Runs with r2SCAN in VASP search for the biaxial strain in the (0001) plane that brings the density of Hg2TeS (P3m1) to 7.48 g/cm³, within 0.02 g/cm³. At -2, -1, 0, +1 and +2 % a run is possible, and at no other setting.

A first calculation at −2 % returns 7.75 g/cm³. The value so far is too high. Since stretching a crystal usually lowers its density, the next setting is −1 %. It gives 7.66 g/cm³.

The last two results, joined by a straight line, point to about +1.0 %. At +1 %, the closest setting, the value is 7.49 g/cm³. This lies within the tolerance. Done in three runs.

Listed here in chronological order are all the runs just described.

```
strain (%),density (g/cm³)
-2,7.75
-1,7.66
1,7.49
```